At what thickness of a film with (10-10) faces does BP (wurtzite) attain a band gap of 0.521 eV, to within 0.020 eV? Calculations with PBE+D3(BJ) in GPAW 26.7.0 are used to answer this. The geometries were taken from an earlier relaxation with PBEsol. Calculations are available only at the following settings: 5.5, 8.3, 11 and 13.8 Å.

The first run, at 13.8 Å, gives 0.463 eV.

The initial calculation was made at an extreme setting and produced a value below the target. This leaves only settings on one side, and the search proceeds to 8.3 Å, for which the result is 0.677 eV.

The target is bracketed by the runs at 8.3 Å and 13.8 Å. A run at 11 Å, between these settings, returns 0.526 eV.

This agrees with the target of 0.521 eV within the tolerance, and the search ends after three runs.